## Screening of crystals that contain silver by density

A density of 16.5 g/cm³, within 0.3 g/cm³, is the target of this search among 11 crystals that contain silver. For each candidate, the density is obtained from a separate EAM calculation in LAMMPS 22 Jul 2025.

Before the search, the mean atomic mass of each candidate is already available, as shown in the following table.

```
candidate  structure  mean atomic mass (u)
NiAg          P4/mmm                 83.28
Mg2Ag5          C2/m                 83.99
AgPd         WC type                107.15
AgAu3Pt           P1                178.77
Ag5Pt3          R-3m                140.57
Cu3Ag3Pt        Cmcm                101.33
TaAgW2          Cmm2                164.12
CuAg            C2/m                 85.71
Cu2AgAu         P3m1                107.98
Cu2Ag3Au3      P-4m2                130.20
CoAg            Pmma                 83.40
```

For crystals that contain silver, it is known from earlier results that a higher mean atomic mass is mostly accompanied by a higher density. This trend is used to select the next candidate.

The first candidate is AgPd, for which a density of 11.3 g/cm³ is obtained. A higher mean atomic mass is sought in the next candidate because the last result lies below the target. This leads to TaAgW2, with 164.12 u, which gives 16.0 g/cm³. A linear estimate from the last two results places the target near a mean atomic mass of 170.18 u. The closest remaining candidate is AgAu3Pt, at 178.77 u, which yields 18.1 g/cm³. The search was concluded without a match after three runs. Based on the results obtained and the rule used to guide the search, the sought crystal is expected to have a mean atomic mass between 164.12 u and 178.77 u, but none of the untried candidates falls within this range. The closest result was obtained for TaAgW2, with 16.0 g/cm³.